This search looks for the share of In replaced by Al that gives In3AsP2 (Cm) a mean nearest-neighbour distance of 2.4835 Å ± 0.0100 Å. The runs are made with PBE+D3 in CP2K 2026.2. Results can be obtained at 0, 33.3, 66.7, 83.3 and 100 % only.

The search begins at 66.7 %, which gives 2.4235 Å. The result is too low, and one run cannot show the direction. So the next run is at 0 %, which gives 2.5841 Å. A linear estimate from the last two runs puts the target at about 42 %. The closest setting on offer is 33.3 %. It gives 2.4775 Å. This lies within the tolerance. The search ends after three runs.